### Selecting among crystals of three elements by band gap

Which of 12 crystals of three elements has a band gap of 2.694 eV, within 0.100 eV? The band gap is calculated with LDA in CP2K, one candidate at a time. The crystal structures were relaxed beforehand with PBEsol.

For each candidate, the mean atomic mass is known in advance:

| candidate | structure | mean atomic mass (u) |
|---|---|---|
| ScGaO3 | C2/c | 32.54 |
| Sc3GaO6 | R3 | 30.06 |
| Ge2OF2 | P4_2/nmc | 39.85 |
| LaCoO3 | Imma | 49.17 |
| Zn3SnO4 | P3m1 | 47.36 |
| Ge2Se3S | P1 | 69.04 |
| CoNi4Si10 | I4/mmm | 38.30 |
| ScCu3S3 | R-3 | 47.40 |
| Ge3Sn3N8 | Pm | 49.01 |
| Y2InN3 | P-3m1 | 55.78 |
| La2MnSb4 | P-4m2 | 117.11 |
| NiCu2Ag | P2_1/m | 73.41 |

Earlier results for crystals of three elements show that those with a higher mean atomic mass mostly have a smaller band gap. This trend guided the choice of candidates. For Sc3GaO6, the first candidate, the band gap comes out as 4.162 eV. The result exceeds the target. Y2InN3, whose mean atomic mass is higher at 55.78 u, follows and gives 1.196 eV. A straight line through the last two results puts the target at a mean atomic mass of about 42.79 u. Ge2OF2 comes nearest among those left, at 39.85 u, and gives 2.689 eV. This crystal meets the target of 2.694 eV, so the search stops here.